### On the biaxial strain in the (001) plane required for a chosen mean nearest-neighbour distance in Si4Ge3Sn3 (Imm2)

For Si4Ge3Sn3 (Imm2), we seek the biaxial strain in the (001) plane that yields a mean nearest-neighbour distance of 2.5068 Å to within 0.0010 Å, by means of GFN1-xTB calculations in tblite. Runs are available exclusively at -1.5, -0.75, 0, +0.75 and +1.5 %, and no intermediate settings were examined.

The search begins at 0 %, where the value is 2.5006 Å. The present value is too low. Because stretching a crystal usually moves its atoms apart, the appropriate next setting is +1.5 %, and this yields 2.5126 Å. From a linear estimate through the last two points, the target should lie at roughly +0.78 %. At +0.75 %, the closest available setting, we obtain 2.5065 Å. This value meets the target within the tolerance, and no further calculations are required.